Here is a search problem. Which of these 13 crystals that contain iron has a longitudinal speed of sound of 6.5 km/s to within 0.1 km/s? We answer it with UPET 0.3.1 at the PET-OMat-S level, one candidate after another. Here is the mean nearest-neighbour distance of each candidate, taken from earlier calculations.

| candidate | mean nearest-neighbour distance (Å) |
|---|---|
| LiFe3Co3Ge4 (R3m) | 2.42 |
| MnFe3 (Pmm2) | 2.41 |
| La3Al2FeO9 (Cmmm) | 2.06 |
| FeAg3 (Pmm2) | 2.81 |
| FeRhBiAs (P3m1) | 2.57 |
| Fe3Ag (Cu3Au type) | 2.67 |
| LaAl2FeO6 (Fm-3m) | 2.03 |
| Fe7Ni (Pmmm) | 2.46 |
| LaFeAs2O6 (R3m) | 1.90 |
| Al5FeCu4 (P4/mmm) | 2.54 |
| Fe3Co3Ni2 (P2/c) | 2.46 |
| MnFe6Pt (Cmmm) | 2.47 |
| FeP (I4/mmm) | 2.30 |

This trend holds for crystals that contain iron in earlier results: a larger mean nearest-neighbour distance mostly comes with a lower longitudinal speed of sound. It helps us decide which candidate to try.

1. The first candidate is Fe3Ag. Its longitudinal speed of sound comes out as 4.4 km/s.
2. Since the result is too low, La3Al2FeO9 comes next. Its mean nearest-neighbour distance of 2.06 Å is smaller. The calculation gives 6.9 km/s.
3. That's above the target. Next is FeP, whose mean nearest-neighbour distance is larger at 2.30 Å, and it gives 6.6 km/s.

The result is close enough, so the search can stop here with this crystal.